This study addressed the share of Ca replaced by Ba required for a lattice parameter a of 3.8483 Å in CaClF (P4/nmm), within 0.0300 Å. The lattice parameter a was calculated with WC using SIESTA. Only the settings 0, 25, 75 and 100 % were available for the calculations.

The starting point was 25 %, with a result of 4.0247 Å. With the value above the target and only one run available, the direction was unknown. A second run at 100 % gave 4.3674 Å.

Since the last change led away from the target, we reversed the direction to 0 % and obtained 3.8661 Å. This value fell within the tolerance, so the search was concluded after three runs.